**Which of the films that contain iodine has the wanted electron affinity**

Which of 17 films that contain iodine has an electron affinity of 5.9 eV, to within 0.1 eV? I answer it with PBEsol in VASP, one candidate after another.

We already have the mean nearest-neighbour distance for every candidate from earlier calculations. They are:

| candidate | crystal structure | film | mean nearest-neighbour distance (Å) |
|---|---|---|---|
| Ba3ICl5(10-10) | – | 14 Å, I at the surface | 3.088 |
| AgI(110) | rock salt | 6.3 Å | 2.922 |
| ZnCdAsI(11-20) | R3m | 8.9 Å | 2.489 |
| NaI(110) | rock salt | 4.5 Å | 3.019 |
| Rb3I2Br(110) | P4/mmm | 12.1 Å | 3.584 |
| NaIO4(001) | I4_1/a | 5.9 Å | 1.895 |
| Ca2IN(11-20) | R-3m | 3.8 Å | 2.464 |
| KI(001) | rock salt | 10.5 Å | 3.481 |
| CaI2(001) | Pnnm | 11.4 Å | 3.030 |
| Cs2ZrI6(111) | Fm-3m | 6.7 Å | 3.076 |
| MgScSe2I(100) | I-4m2 | 4.3 Å | 2.561 |
| CsPbI3(010) | Pnma | 9.5 Å | 3.180 |
| RbPbI3(010) | Pnma | 4.7 Å | 3.106 |
| CsI(110) | rock salt | 13.5 Å | 3.753 |
| Cd2P3I(001) | C2/c | 3.7 Å | 2.428 |
| Cs2SnI4Br2(110) | Imm2 | 13.2 Å | 2.993 |
| CsK2I3(110) | – | 10 Å, K at the surface | 3.715 |

Earlier results for films that contain iodine show that those with a larger mean nearest-neighbour distance mostly have a smaller electron affinity, and I use that to guide the choice.

AgI(110) goes first, at 4.8 eV.

Since the result lies below the target, I pick ZnCdAsI(11-20), whose mean nearest-neighbour distance is smaller at 2.489 Å. It gives 3.9 eV.

The result for ZnCdAsI(11-20) moves away from the target, against the rule of thumb, so the mean nearest-neighbour distance is not all that counts. Since the result lies below the target, I pick NaIO4(001), whose mean nearest-neighbour distance is smaller at 1.895 Å. It gives 5.9 eV.

This meets the target 5.9 eV within the tolerance, and the search ends with this crystal.